Question: which of the 13 films that contain silicon reaches an ionisation energy of 7.286 eV, within 0.100 eV? It is answered by calculating one candidate at a time with LDA in GPAW. All structures come from an earlier relaxation with PBEsol, a different method.

Given data: the band gap of every candidate, taken from earlier calculations.

| candidate | crystal structure | film | band gap (eV) |
|---|---|---|---|
| Si2GeN4(010) | P2_1/m | 4.5 Å | 0.65 |
| SnSiO4(100) | Pmn2_1 | 7.4 Å | 0.34 |
| SiGeO4(001) | P2_1 | 7.0 Å | 3.07 |
| SiC(110) | zinc blende | 13.9 Å, H-capped | 1.61 |
| SiO2(001) | P4_32_12 | 5.3 Å | 3.38 |
| Si3Ge(11-20) | R3m | 9.7 Å, H-capped | 0.93 |
| Si3N4(0001) | P6_3/m | 5.8 Å | 2.33 |
| Si3SnC4(11-20) | P3m1 | 8.0 Å | 0.22 |
| Si5Ge(010) | Imm2 | 5.8 Å, H-capped | 1.38 |
| Si6SnC(11-20) | R3m | 3.7 Å | 0.18 |
| Sc2Si2O7(110) | C2/m | 5.1 Å | 3.58 |
| SiGe(110) | zinc blende | 11.8 Å, H-capped | 1.00 |
| SiGeN2O(010) | Cc | 8.5 Å | 2.41 |

Earlier results for films that contain silicon show that those with a larger band gap mostly have a higher ionisation energy. This guides the choice of the next candidate.

Starting with SnSiO4(100), the result is 6.552 eV. Since the value is too low, the search moves to a larger band gap. The choice is SiGe(110) (1.00 eV), which gives 4.481 eV. Against the rule of thumb, SiGe(110) moved the value away from the target. The band gap alone does not decide, and the search goes on. Since the value is too low, the search moves to a larger band gap. The choice is Sc2Si2O7(110) (3.58 eV), which gives 7.269 eV. Match found. The search is complete after three runs.